For Nb2O5 (Pmm2), we vary the biaxial strain in the (001) plane and calculate the band gap with HSE06@PBE in GPAW until it meets 3.03 eV, within 0.02 eV. All calculations use structures relaxed beforehand with PBE. The available runs cover 0, +1.5, +3 and +4.5 % and no other settings.

At 0 %, the first calculation yields 3.25 eV. An extreme setting gives the first value, and that value is too high. The search therefore continues on the one remaining side with +3 %, which returns 3.09 eV. A linear estimate from the last two runs puts the target near +4.1 %. We run at +4.5 %, the closest available setting, and obtain 3.00 eV. Between +3 % and +4.5 % there is no further setting, and the target of 3.03 eV sits between their results. Neither is within the tolerance. The search reports +4.5 % as the closest, at 3.00 eV, and estimates by a straight line that the target lies near +4.0 %.